The question is at which pressure the maximum zone-centre phonon frequency without LO shift of SnS2 (CdI2 type) reaches 337.89 cm⁻¹, within 0.50 cm⁻¹. I answer it with PBE+D3(BJ) calculations in GPAW. My calculations are restricted to the settings 0, 1.5, 3, 4.5 and 6 GPa, so I cannot evaluate any value in between.

I start at 4.5 GPa. The result is 341.62 cm⁻¹. The value is above the target, and one run does not show the direction. A second run at 1.5 GPa gives 337.05 cm⁻¹.

The results at 1.5 GPa and 4.5 GPa bracket the target. Next I take 3 GPa, between the two, with a result of 339.32 cm⁻¹. The search ends without a match. Neighbouring settings 1.5 GPa and 3 GPa bracket the target of 337.89 cm⁻¹, yet both results stay outside the tolerance. I record 1.5 GPa as the closest, with 337.05 cm⁻¹, and note that linear interpolation puts the target at about 2.1 GPa.